A target Young's modulus among crystals with the spinel structure

One of 15 crystals with the spinel structure is to be found whose Young's modulus is 69 GPa, to within 5 GPa. PBE calculations in VASP 6.6.1 treat one candidate at a time. Each candidate's formation energy, as found in earlier calculations, is given in the table.

\begin{tabular}{lr}
\hline
candidate & formation energy (eV/atom) \\
\hline
Sc2CdO4 & -2.845 \\
Mg2SnO4 & -2.262 \\
CaRh2O4 & -1.408 \\
Al2CdSe4 & -0.770 \\
Cd2SnO4 & -1.224 \\
Ga2CdO4 & -1.634 \\
Li2CdCl4 & -1.517 \\
MgCo2O4 & -1.570 \\
ZnGa2O4 & -1.771 \\
Sc2ZnO4 & -2.917 \\
Zn2SnO4 & -1.408 \\
Cr2CdSe4 & -0.562 \\
ZnIn2O4 & -1.515 \\
ZnAl2O4 & -2.630 \\
CdAl2O4 & -2.438 \\
\hline
\end{tabular}

Earlier results for crystals with the spinel structure show that those with a higher formation energy mostly have a lower Young's modulus. This guides the choice.

1. First candidate: Mg2SnO4, with 174 GPa.
2. The result is above the target. A higher formation energy is needed, so Cd2SnO4 (−1.224 eV/atom) comes next and gives 97 GPa.
3. A linear estimate puts the target at a formation energy of about −0.847 eV/atom. Al2CdSe4, at −0.770 eV/atom, is the nearest remaining candidate and gives 68 GPa.

With this result the target 69 GPa is met, and this crystal is the answer.